**Looking through crystals that contain tantalum for a target effective hole mass**

You wanted to know which of the 13 crystals that contain tantalum has an effective hole mass of 1.69 mₑ, within 0.07 mₑ. Since the effective hole mass has to be calculated for one candidate at a time, I ran them one after another with PBEsol in VASP.

Each candidate's band gap was already available from earlier calculations, and the table below lists them.

```
candidate              band gap (eV)
Ba3SrTaNbS9 (P3m1)               0.4
TaNbAl2O8 (Cmmm)                 1.6
LiTa3O8 (Pmmn)                   3.0
LaY5Ta2O14 (C2/m)                3.5
Na2Li2Ta3NbO12 (R3)              3.2
Ba3SrTa2O9 (P6_3/mmc)            3.9
CaLi2Ta2O7 (I4/mmm)              2.1
TaBO4 (I4_1/amd)                 3.5
NaLiTaNbS6 (R3)                  0.8
TaAlPt (half-Heusler)            0.6
Ta3NbAl4O16 (Immm)               1.7
La2YTaO7 (Cmmm)                  3.2
Ta2CuAgO6 (R32)                  0.8
```

In earlier results for crystals that contain tantalum, the ones with a larger band gap mostly have a larger effective hole mass too, so I picked candidates with that in mind.

1. To begin with I took LaY5Ta2O14, which gave 1.95 mₑ.
2. That is too high, so next I took a crystal with a smaller band gap: Na2Li2Ta3NbO12, whose band gap is 3.2 eV. It gave 2.56 mₑ.
3. Contrary to the rule of thumb, Na2Li2Ta3NbO12 took the value further from the target, which shows that the band gap does not decide everything. The search went on nonetheless. Since the result was above the target, I moved to Ta3NbAl4O16, with a smaller band gap of 1.7 eV, and got 1.64 mₑ.

That makes this crystal the one being looked for, and the search stops here.